The biaxial strain in its plane that gives Bi3Sb3Te6SeS2 (single layer) a chosen mean nearest-neighbour distance

At which biaxial strain in its plane does the mean nearest-neighbour distance of Bi3Sb3Te6SeS2 (single layer) reach 2.9372 Å? A deviation of 0.0010 Å is allowed. The runs use PBE+D3(BJ) in CP2K 2026.2. The settings at which a calculation may be performed are restricted to -1.6, -0.8, 0, +0.8 and +1.6 %.

At 0 %, the first run yields 2.9505 Å. So far the result was too high. It is known that stretching a crystal usually moves its atoms apart. That pointed to -0.8 % as the next setting. The run gave 2.9437 Å. Draw a straight line through the last two results. It meets the target near -1.56 %. The closest setting is -1.6 %, which gives 2.9369 Å. This result is within the tolerance. In total the search used three runs.